### Which biaxial strain in the (0001) plane gives Ga3InCu4O8 (P-3m1) the wanted density

The question is at which biaxial strain in the (0001) plane the density of Ga3InCu4O8 (P-3m1) reaches 5.85 g/cm³, within 0.03 g/cm³. I answered it with PBE calculations in VASP 6.6.1. We can only run the calculations at -3, -1.5, 0, +1.5 and +3 %.

At 0 %, the first run gives 6.04 g/cm³. The value so far is too high. Since stretching a crystal usually lowers its density, the next run was +1.5 %, which gave 5.90 g/cm³. The value moved toward the target but did not reach it. At +3 %, further along, it is 5.77 g/cm³. No setting reaches the target of 5.85 g/cm³ within the tolerance. The target lies between the results for +1.5 % and +3 %, which are neighbouring settings, but neither result is close enough. The closest is +1.5 %, at 5.90 g/cm³. A straight line between the two results reaches 5.85 g/cm³ at about +2.1 %.